Looking through crystals that contain ruthenium for a target longitudinal speed of sound

The goal here is to find, among 10 crystals that contain ruthenium, a crystal with a longitudinal speed of sound of 5.46 km/s, within 0.05 km/s. Each candidate is calculated separately with PET-OMAD-S in UPET.

Before the search begins, the mean atomic mass is known for every candidate. The table lists these values.

```
candidate    structure  mean atomic mass (u)
Ti2NbRu3        P4/mmm                    82
Ti2TaRu3          Cmmm                    97
Pd3Ru       Cu3Au type                   105
Zr2RuN3          P-3m1                    54
TaCuRu2        Heusler                   112
LaRu3SiGe     P6_3/mmc                    90
Zr3Hf3RuN7        I4mm                    72
Cu3AgRu4          R-3m                    88
AgPtRu3            R3m                   121
TiAl2Ru3         P-3m1                    68
```

Earlier results for crystals that contain ruthenium show that those with a higher mean atomic mass mostly have a lower longitudinal speed of sound. We use this to guide the choice of the next candidate.

A first calculation for Pd3Ru gives 5.38 km/s. Too low. The next choice is LaRu3SiGe, with a lower mean atomic mass of 90 u, and it yields 5.49 km/s. With a result this close to 5.46 km/s, this crystal is the answer, found after two runs.